Screening of crystals that contain indium for a target minimum direct gap

Calculations with r2SCAN in GPAW 26.7.0 are used to find, among 13 crystals that contain indium, one with a minimum direct gap of 3.20 eV within 0.06 eV. Each calculation treats a single candidate. The geometries on which these values rest were obtained by relaxation with PBEsol. The mean atomic mass of each candidate is already known and is listed in the following table.

| candidate | mean atomic mass (u) |
|---|---|
| ScIn3N4 (P3m1) | 55.7 |
| Ga2In2As3P (Pm) | 78.1 |
| AlInO3 (R3) | 38.0 |
| Ga5InN6 (R3) | 45.6 |
| Al2GaIn2P5 (Cm) | 50.8 |
| Ga5InP6 (R3) | 54.1 |
| Ga5InAs6 (R3) | 76.1 |
| GaInP2 (Cm) | 61.6 |
| In6AsP5 (P3m1) | 76.6 |
| AlInSbP (Pmm2) | 73.6 |
| Ga5InAs3P3 (Pm) | 65.1 |
| GaInSbAs (R3m) | 95.3 |
| TaInC2 (P6_3mc) | 79.9 |

The selection relies on a trend found earlier for crystals that contain indium: a higher mean atomic mass mostly accompanies a smaller minimum direct gap.

The first calculation, for AlInSbP, yields a minimum direct gap of 0.65 eV.

Too low a result calls for a lower mean atomic mass. The candidate AlInO3, at 38.0 u, gives 3.23 eV.

With this result the search among the crystals is complete, after two runs.